Which biaxial strain in the (100) plane gives Cd2HgF6 (Immm) a density of 7.691 g/cm³, within 0.010 g/cm³? Runs with LDA in Quantum ESPRESSO are used to find it. Runs are available only at -2, -1, 0, +1 and +2 %.

The search starts at 0 %. The result is 7.752 g/cm³. So far the result is too high. Because stretching a crystal usually lowers its density, the search moved to +2 %. That run gave 7.643 g/cm³. A straight line through the last two results meets the target near +1.1 %. The run at +1 % gives 7.698 g/cm³. This value lies close enough to the target of 7.691 g/cm³. The search is complete.